The task is to find which of 11 crystals that contain scandium has a mean nearest-neighbour distance of 2.1163 Å, to within 0.0200 Å. The mean nearest-neighbour distance is calculated for one candidate at a time with PET-OMAD-S+D3(BJ) in UPET. For guidance, the mean atomic mass of each candidate, already known, is tabulated below.

```
candidate   structure  mean atomic mass (u)
Sc2AlB3N6         P-6                  19.4
ScAl4GaN6          Cm                  25.6
ScInBN3            Cm                  35.4
ScN          P6_3/mmc                  29.5
Sc2GaIn2N5        R3m                  45.9
ScInN2       I4_1/amd                  46.9
Sc5GaIn2N8         Cm                  39.8
Y3Sc2N5          R-3m                  42.7
YScSi2O7           C2                  27.5
YSc2AlN4         Cmme                  32.7
YSc2AlN4       I4/mmm                  32.7
```

The selection draws on earlier results for crystals that contain scandium, in which a higher mean atomic mass has mostly been accompanied by a larger mean nearest-neighbour distance.

ScAl4GaN6 was calculated first and gives 1.8980 Å. This is below the target, so a crystal with a higher mean atomic mass was chosen next: YSc2AlN4 (Cmme), whose mean atomic mass is 32.7 u. It gives 2.1808 Å. Being too high, this points towards a lower mean atomic mass. The candidate ScN, with a mean atomic mass of 29.5 u, gives 2.1141 Å. This crystal meets the requirement, and no further candidates need checking.